This search covers 8 crystals of space group P4/mmm. It looks for a mean nearest-neighbour distance of 3.59 Å, within 0.02 Å. Each run is a PET-OMAD-S calculation in UPET for a single candidate. Known mean atomic masses of the candidates:

| candidate | mean atomic mass (u) |
|---|---|
| AlNi | 42.84 |
| Ba2InPO6 | 51.64 |
| CsRbIBr | 106.30 |
| LuTiN2 | 62.71 |
| ZrVC2 | 41.55 |
| TiZnRh2 | 79.77 |
| SrTi2SnSe6 | 77.59 |
| GeSnS2 | 63.86 |

Guide for the search: earlier results for crystals of space group P4/mmm. In these, the mean nearest-neighbour distance is mostly larger where the mean atomic mass is higher.

The first candidate is AlNi. Its mean nearest-neighbour distance comes out as 2.48 Å.

Too low. The next pick is TiZnRh2, whose mean atomic mass is higher, at 79.77 u. It gives 2.61 Å.

The result falls short. The search moves to a higher mean atomic mass. The candidate is CsRbIBr, at 106.30 u. The result is 3.60 Å.

This crystal is the one sought. The search ends after three runs.